At which strain along [001] under uniaxial stress does the volume per atom of AlHO2 (Pa-3) reach 6.738 Å³, within 0.005 Å³? This section answers the question with SCAN calculations in VASP. The set of allowed settings is limited to 0, +0.8, +1.6 and +2.4 %.

We start at 0 %. This gives 6.671 Å³. We know that stretching a crystal usually gives it more volume. With the current value too low, this points to +0.8 % as the next setting, which gives 6.705 Å³. From the last two runs, a linear estimate gives about +1.58 %. The run at +1.6 %, the nearest setting available, yields 6.739 Å³. That is close enough to 6.738 Å³, and no further runs are needed.